This entry seeks the pressure at which Hf2CoNi2Si4 (Imm2) has a density of states near the Fermi level of 0.404 states/eV per atom. A deviation of 0.002 states/eV per atom is accepted. The runs use r2SCAN in VASP 6.6.1. The permitted settings are 0, 3, 6 and 12 GPa. Runs at other settings are not possible.

The first run, at 0 GPa, gives 0.621 states/eV per atom. The first setting tried was the outermost one available. The value it produced was too high. Only one direction is left open. The next run uses 3 GPa and returns 0.607 states/eV per atom. More of the same change is needed. At 6 GPa the value is 0.410 states/eV per atom. The value moved toward the target without reaching it. The next setting is 12 GPa. It yields 0.404 states/eV per atom. This value counts as a match for the target of 0.404 states/eV per atom. The search ends here.

The following table records each run described above, from first to last.

\begin{tabular}{lr}
\hline
pressure (GPa) & DOS within 0.2 eV of the Fermi level (states/eV per atom) \\
\hline
0 & 0.621 \\
3 & 0.607 \\
6 & 0.410 \\
12 & 0.404 \\
\hline
\end{tabular}